# Selecting one of the films that contain oxygen by its work function

A work function of 2.480 eV, within 0.100 eV, is sought among 10 films that contain oxygen. Candidates are calculated one after another with PBE in VASP. Earlier calculations give the mean nearest-neighbour distance of each candidate. The table below lists them.

```
candidate,crystal structure,film,mean nearest-neighbour distance (Å)
NaCoO2(11-20),R-3m,4.4 Å,1.98
LiCoO2(110),P4/mmm,6.3 Å,1.89
Hf3WO8(100),Cmmm,3.4 Å,1.99
Sr2CuO4(001),I4/mmm,6.2 Å,2.14
IrMoO5(010),Amm2,9.9 Å,1.88
Rb3PtO2(100),P4_2/mnm,13.0 Å,2.33
HfWO4(010),–,"10 Å, O at the surface",2.00
TiNbO4(010),Cmmm,10.2 Å,1.95
CoPtO2(11-20),R-3m,5.7 Å,1.90
TiWO4(100),Cmmm,6.7 Å,1.89
```

Earlier results for films that contain oxygen suggest a rule. A larger mean nearest-neighbour distance mostly comes with a smaller work function. Candidates were chosen with this in mind.

1. The search begins with TiNbO4(010), which gives 4.248 eV.
2. This is too high. A crystal with a larger mean nearest-neighbour distance is next. This is Rb3PtO2(100), with a mean nearest-neighbour distance of 2.33 Å. It gives 2.014 eV.
3. The result is too low. The next crystal, Sr2CuO4(001), has a smaller mean nearest-neighbour distance of 2.14 Å. It yields 3.798 eV.

Of the values computed in three runs, the one for Rb3PtO2(100) (2.014 eV) came closest. By those results and the search rule, the wanted crystal should have a mean nearest-neighbour distance between 2.14 Å and 2.33 Å. No untried candidate falls there, so the search ends without a result.